### Following the maximum zone-centre vibration frequency of YSc2N3 (Cmcm) as the share of Sc replaced by In changes, up to the target value

The question here is at which share of Sc replaced by In the maximum zone-centre vibration frequency of YSc2N3 (Cmcm) reaches 599.2 cm⁻¹, within 2.0 cm⁻¹, and we answer it with PET-MAD-S 1.6 calculations in UPET. Keep in mind, though, that runs are possible at 25, 50, 75 and 100 % and nowhere in between.

We start at 50 %, which gives 584.5 cm⁻¹.

Too low, but one run alone doesn't show the direction, so we try 25 % next and get 600.4 cm⁻¹.

This lands close enough to 599.2 cm⁻¹, so we are done after two runs.